I searched 12 crystals of space group R3m for a minimum direct gap of 1.1 eV, allowing 0.2 eV. The calculations were made with r2SCAN in GPAW, one candidate after another.

As a starting point, here are the formation energies of the candidates from earlier calculations.

```
candidate,formation energy (eV/atom)
MgZnO2,-2.2274
MgHgTeSe,-0.7613
CdSnSeS,-0.5303
KClO3,-0.7631
Tl3AsSe3,-0.3748
Tl3AsS3,-0.4061
Zn4CdTe4Se,-0.5896
SiGe3,0.0140
Tl3AsO3,-0.9025
Cs2HfI3Br3,-1.8429
KGeAsO,-0.4212
CsClO3,-0.7898
```

The search was guided by a trend seen in earlier results for crystals of space group R3m, namely that a higher formation energy mostly comes with a smaller minimum direct gap. The search began with MgZnO2, which gave 2.2 eV. This value is too high. A higher formation energy was called for, so I chose Cs2HfI3Br3, at -1.8429 eV/atom, which gave 2.8 eV. The result for Cs2HfI3Br3 moved away from the target, against the rule of thumb, so the formation energy is evidently not all that counts. I continued the search nonetheless. To bring the value down, the next crystal needed a higher formation energy. I took CsClO3, with -0.7898 eV/atom, and the result was 5.7 eV. Contrary to the rule of thumb, CsClO3 moved the result away from the target. The formation energy clearly does not decide the matter alone, and the search went on. As the value was too high, I moved to SiGe3, whose formation energy of 0.0140 eV/atom is higher. It gave 0.7 eV. As the value was too low, I moved to Tl3AsS3, whose formation energy of -0.4061 eV/atom is lower. It gave 1.4 eV. A linear estimate from the last two results gives a formation energy of about -0.2261 eV/atom. The closest remaining candidate is Tl3AsSe3, with -0.3748 eV/atom, which gave 1.0 eV. This crystal is therefore the one sought, found after six runs.